Among 10 crystals of space group Imm2, the crystal with an effective hole mass of 0.427 mₑ, within 0.050 mₑ, was searched for by calculating candidates individually with r2SCAN+D3(BJ) in the unnamed plane-wave code. For reference, the previously calculated minimum direct gap of each candidate is given in the table.

```
candidate	minimum direct gap (eV)
LuYIn2O6	2.892
Zn4CdTe4Se	1.601
Ga5AsP4	1.826
Ga5AsP3N	0.901
WMo3S8	1.651
Cd3SeS2	1.341
In5AsP4	0.868
AgNO2	1.868
AlGaInAs3	1.057
YSc2Ga2N5	1.431
```

In previous work on crystals of space group Imm2, crystals with a larger minimum direct gap were found for the most part to have a larger effective hole mass. This observation informed the order in which candidates were examined. We began with Ga5AsP3N, for which the effective hole mass was calculated to be 0.210 mₑ. To raise the value, a candidate with a larger minimum direct gap was selected. AlGaInAs3, with 1.057 eV, gave 0.156 mₑ. AlGaInAs3 did not follow the expected trend and moved the result away from the target. Since the minimum direct gap evidently does not account for everything, further candidates were calculated. Since the value was too low, Cd3SeS2 was calculated next, its minimum direct gap of 1.341 eV being larger. The result was 0.327 mₑ. A straight line through the last two results places the target at a minimum direct gap of about 1.507 eV. Of the remaining candidates, YSc2Ga2N5 (1.431 eV) comes closest, and it gave 0.441 mₑ. This crystal thus satisfies the target of 0.427 mₑ and concludes the search.